**Picking out one of the crystals that contain indium by its minimum direct gap**

This search asks which of 9 crystals that contain indium reaches a minimum direct gap of 2.307 eV, within 0.100 eV. We use GLLB-SC in GPAW 26.7.0 and calculate one candidate at a time. Before these calculations, the structures had been relaxed with another method, PBEsol. We do not need to calculate the mean atomic mass, because it is already known for all candidates, and the table lists it.

```
candidate,structure,mean atomic mass (u)
YGa4InN6,P3m1,47
Al7InN8,Pm,26
Al3InN4,P3m1,31
GaInO3,R-3,47
InF3,R-3c,43
AlInP2,F-43m,51
InHO2,Pmn2_1,37
AlInAs2,R3m,73
In2AsP,F-43m,84
```

Among crystals that contain indium, earlier results show that the minimum direct gap is mostly smaller when the mean atomic mass is higher. This guided which candidate we tried.

The first candidate is Al3InN4, and its minimum direct gap comes out as 2.652 eV. Since we are above the target, we look for a higher mean atomic mass. For InHO2 it is 37 u, and the result is 4.146 eV. With InHO2, the value went the wrong way, contrary to what the rule of thumb suggests. Evidently the mean atomic mass alone does not decide the outcome. We carry on. We need to bring the value down, so the next crystal should have a higher mean atomic mass. We pick AlInP2 (51 u) and get 2.301 eV. This is the crystal we were looking for, so the search ends here after three runs.